Which of these 9 films that contain germanium has a minimum direct gap of 0.6 eV, give or take 0.1 eV? One candidate at a time, r2SCAN calculations in the unnamed code answer that. Based on earlier calculations, the candidates have the following mean nearest-neighbour distance:

```
candidate	crystal structure	film	mean nearest-neighbour distance (Å)
TiNiGe(110)	half-Heusler	9.9 Å	2.38
Li2GeO3(100)	Cmc2_1	14.5 Å	1.79
HfGeO4(100)	Cmmm	13.2 Å	1.90
Ge3Cl(111)	–	10 Å, H-capped, Cl at the surface	2.30
Ti2GeSnO8(010)	Immm	9.8 Å	1.90
In2GeTe(110)	I-42d	4.5 Å	2.68
SiGeN2O(100)	P2_1	14.3 Å	1.68
Ca2Ge3O8(110)	C2/m	15.4 Å	1.89
CuGeAsSe(11-20)	R3m	7.9 Å	2.37
```

Among films that contain germanium, a larger mean nearest-neighbour distance mostly goes with a smaller minimum direct gap, at least in earlier results. That is a useful guide here.

First up is Ti2GeSnO8(010), which gives 1.5 eV.

With the last result too high, Ge3Cl(111) follows (mean nearest-neighbour distance 2.30 Å, which is larger), and it gives 0.6 eV.

With that, the search is over, since this crystal meets the target within tolerance.